Which of the crystals of space group P4/mmm has the wanted elastic constant C11

We search 13 crystals of space group P4/mmm for an elastic constant C11 of 502.59 GPa, allowing 10.00 GPa. The candidates are calculated one after another with PET-OMAD-S, using UPET. The mean nearest-neighbour distance of the candidates, from earlier calculations, is as follows.

| candidate | mean nearest-neighbour distance (Å) |
|---|---|
| ZnAgPt2 | 2.6685 |
| Mg2AsH | 2.2711 |
| PdPt | 2.7477 |
| KLaSn2Te6 | 3.1218 |
| Co2NiSi3 | 2.3861 |
| AlRh2Mo | 2.5985 |
| Cs2AuPBr6 | 2.8086 |
| WMo3 | 2.7146 |
| MoTeO6 | 1.9072 |
| Cs2GeSnCl6 | 2.8599 |
| Ta3Ge5 | 2.7853 |
| Ti2TaNbRu4 | 2.6787 |
| Ba2TaInO6 | 2.1762 |

For crystals of space group P4/mmm, earlier results show that mean nearest-neighbour distance and elastic constant C11 mostly move in opposite directions: a larger mean nearest-neighbour distance usually means a lower elastic constant C11. The choice follows from this.

The search starts with Mg2AsH, which gives 107.45 GPa. The result is below the target. We therefore turn to a crystal with a smaller mean nearest-neighbour distance, namely MoTeO6 (1.9072 Å), and obtain 500.87 GPa. The search is therefore complete after two runs, and this crystal is the answer.